# Finding the share of Ge replaced by Si that gives Ge3Sn (P3m1) the wanted density

The question was at which share of Ge replaced by Si the density of Ge3Sn (P3m1) reached 4.041 g/cm³, within 0.090 g/cm³. I answered it with calculations using GFN1-xTB in tblite. The calculations could only be run at 0, 16.7, 66.7, 83.3 and 100 %.

I started at 16.7 %, which gave 5.042 g/cm³.

Too high, and one point was not enough to know the direction. A second run at 66.7 % gave 4.088 g/cm³.

Since that was close enough to 4.041 g/cm³, no further runs were needed.